This experiment determines, with PET-MAD-S 1.6 in UPET, the biaxial strain in the (010) plane at which ReMoTe2S2 (Imm2) has a density within 0.020 g/cm³ of 7.568 g/cm³. The protocol allows calculations at -1, 0, +1 and +2 % and at no intermediate or further settings.

Run 1, at 0 %, gives 7.616 g/cm³. The current result is too high. It is known that stretching a crystal usually lowers its density, so the search moves to +2 %, where the value is 7.461 g/cm³. The last two runs, joined by a straight line, place the target at about +0.6 %. At +1 %, the nearest setting available, the result is 7.536 g/cm³. The target of 7.568 g/cm³ falls between the results for 0 % and +1 %, which are neighbouring settings, and no available setting lies between them. Both results miss the tolerance. The better of the two is +1 %, with 7.536 g/cm³, and a straight-line estimate puts the target at about +0.6 %.

The table below records every run in the sequence in which it was made.

| strain (%) | density (g/cm³) |
|---|---|
| 0 | 7.616 |
| 2 | 7.461 |
| 1 | 7.536 |